The question is which of 13 crystals that contain boron has a Young's modulus of 150.28 GPa, within 10.00 GPa. The Young's modulus is calculated with PET-MAD-S 1.6 in UPET 0.3.1, for one candidate at a time. Below, the volume per atom of each candidate is given. All values stem from earlier calculations.

<table>
<tr><th>candidate</th><th>structure</th><th>volume per atom (Å³)</th></tr>
<tr><td>AlGaBAs3</td><td>P3m1</td><td>19.8</td></tr>
<tr><td>Ga4B2Sb3P3</td><td>P1</td><td>20.3</td></tr>
<tr><td>B2TeS2</td><td>I4_1md</td><td>17.0</td></tr>
<tr><td>TaNbB2</td><td>P4/mmm</td><td>12.3</td></tr>
<tr><td>InBSbP</td><td>R3m</td><td>21.7</td></tr>
<tr><td>InBN2</td><td>P-4m2</td><td>9.9</td></tr>
<tr><td>Sc2BN3</td><td>I4/mmm</td><td>10.8</td></tr>
<tr><td>ScBS3</td><td>R-3c</td><td>19.3</td></tr>
<tr><td>WMoSiB</td><td>P3m1</td><td>13.0</td></tr>
<tr><td>GaIn2B3P3N3</td><td>P31m</td><td>13.1</td></tr>
<tr><td>Ga2BP3</td><td>Cmc2_1</td><td>16.9</td></tr>
<tr><td>ScNbB2</td><td>Pmn2_1</td><td>12.1</td></tr>
<tr><td>B4P3N</td><td>P-43m</td><td>10.2</td></tr>
</table>

Among crystals that contain boron, the volume per atom and the Young's modulus mostly move in opposite directions. So a larger volume per atom points to a lower Young's modulus. This guides the next choice.

The search begins with GaIn2B3P3N3, which gives 190.65 GPa. Since this is too high, Ga2BP3 is chosen next. Its volume per atom, 16.9 Å³, is larger. It gives 175.82 GPa. This lies above the target. A crystal with a larger volume per atom is tried next: B2TeS2, at 17.0 Å³. The result is 149.82 GPa. The value is close enough to 150.28 GPa. This crystal is therefore the answer.